Which of 8 crystals of space group P4/mmm has a net spin moment per atom of 0.6 μB, within 0.1 μB? The net spin moment per atom is calculated with PBE in SIESTA, one candidate at a time. Before the calculations, each structure was relaxed with PBEsol.

Earlier calculations give the density of states near the Fermi level of each candidate:

```
candidate  DOS within 0.2 eV of the Fermi level (states/eV per atom)
La2HfMnO6                                                      0.392
Al2CoRh                                                        0.340
Fe6CoPt                                                        0.556
CoHgPb2O4                                                      0.508
La2VCuO6                                                       0.350
MnCoNi6                                                        1.100
TiCrN2                                                         0.331
FeNi6Pt                                                        1.185
```

Among crystals of space group P4/mmm, earlier results show that a higher density of states near the Fermi level mostly goes with a larger net spin moment per atom, and the choice follows this.

Starting with Fe6CoPt gives 2.3 μB.

With the value too high, TiCrN2 is tried next for its lower density of states near the Fermi level of 0.331 states/eV per atom. Result: 0.6 μB.

This crystal is the one sought, matching 0.6 μB. The search ends after two runs.